Among 11 crystals of space group P4/mbm, we want one whose formation energy is -2.25 eV/atom, within 0.10 eV/atom. The formation energy is calculated for each candidate in turn, with PBE in the unnamed code. For each candidate, the volume per atom from earlier calculations is listed below.

```
candidate  volume per atom (Å³)
Na3Hg2                    29.43
Ca3Mg2                    34.83
HfPbO3                    14.28
Zr2CrB2                   13.14
MgHfO3                    12.52
SrHfO3                    14.03
Ca3In2                    32.07
Sr2NiTeO6                 13.05
Ti2CrB2                   10.70
Ca3Hg2                    30.88
Rb2ClF                    29.00
```

The choice is guided by earlier results for crystals of space group P4/mbm, where a larger volume per atom usually came with a higher formation energy. Starting with SrHfO3, we get a formation energy of -3.32 eV/atom. The result is below target, so a larger volume per atom is called for. Rb2ClF has 29.00 Å³ and comes out at -2.23 eV/atom. The search is done, since this crystal is the match. Total: two runs.